This page records a search for the pressure at which the density of Nb3Mo3C4 (P4mm) comes to 8.548 g/cm³, with a tolerance of 0.010 g/cm³. All runs use PBEsol in CP2K. Only the settings 0, 2.5, 5 and 7.5 GPa are available for runs.

We start at 0 GPa, which gives 8.363 g/cm³. The value so far is too low. Since pressure raises the density, the next run moves to 2.5 GPa, which gives 8.438 g/cm³. From a straight line through the last two runs, the target should lie near 6.2 GPa. A run at 5 GPa, the nearest setting on offer, gives 8.511 g/cm³. Right direction, not far enough: the next run goes on to 7.5 GPa and gives 8.582 g/cm³. Since 5 GPa and 7.5 GPa are next to each other among the settings and the target of 8.548 g/cm³ lies between their results, there is nothing further to try. Neither is within the tolerance. The nearer result is 8.582 g/cm³, for 7.5 GPa, and a straight line between the two reaches the target at about 6.3 GPa.